For KTaO3 (cubic perovskite) we are looking for the strain along [111] under uniaxial stress that gives a volume per atom of 12.94 Å³, with a tolerance of 0.01 Å³. The calculations use PBE in the unnamed code. The list of possible settings is short: -4.5, -3, -1.5 and 0 %. Nothing outside that list can be run.

A first run at 0 % gives 13.04 Å³. The result is too high. It helps to recall that stretching a crystal usually gives it more volume. Following that, we try -3 %, which gives 12.86 Å³.

Putting a straight line through the last two results puts the target at roughly -1.7 %. The closest setting is -1.5 %, and there we get 12.95 Å³. That is within the tolerance, and the search stops after three runs.